# Crystals of three elements with a prescribed band gap

Calculations with PBEsol+D3(BJ) in VASP, done one candidate at a time, are used to find which of 10 crystals of three elements has a band gap of 0.645 eV within 0.080 eV.

From earlier calculations, the formation energy of every candidate is already known:

| candidate | structure | formation energy (eV/atom) |
|---|---|---|
| Al2TeSe | R3m | -0.38 |
| GaAlN2 | Pmn2_1 | -1.13 |
| ZnSnN2 | P-6m2 | 0.63 |
| CdSiN2 | P-6m2 | 0.88 |
| SiGe2Sn3 | P3m1 | 0.07 |
| Cd4Te3S | P-43m | -0.35 |
| SiGe2C3 | P3m1 | 0.16 |
| In2AsP | R3m | -0.13 |
| SrSnO3 | I4/mcm | -2.49 |
| Al4As3P | P-43m | -0.40 |

Among crystals of three elements, a higher formation energy has mostly gone with a smaller band gap in earlier results, and the search uses this to choose. Starting with In2AsP gives 0.151 eV. With the result too low, Al2TeSe is chosen for its lower formation energy of -0.38 eV/atom. It returns 0.695 eV. Al2TeSe meets the target with 0.695 eV, after two runs.